### Finding the strain along [001] under uniaxial stress that gives AlB2AsP2 (I-4m2) a chosen volume per atom

This section determines the strain along [001] under uniaxial stress that brings the volume per atom of AlB2AsP2 (I-4m2) to 15.109 Å³ within 0.005 Å³. The calculations use PBEsol in GPAW. The setting must come from the list 0, +0.5, +1 and +1.5 %, as these are the only values at which a run is possible.

A first calculation at 0 % returns 14.997 Å³. So far the value is too low. Given that stretching a crystal usually gives it more volume, the search turns to +0.5 %, where the calculation yields 15.033 Å³. The last two runs, joined by a straight line, point to roughly +1.56 %. We choose +1.5 %, the nearest available setting, and find 15.107 Å³. This meets the target 15.109 Å³ within the tolerance and ends the search after three runs.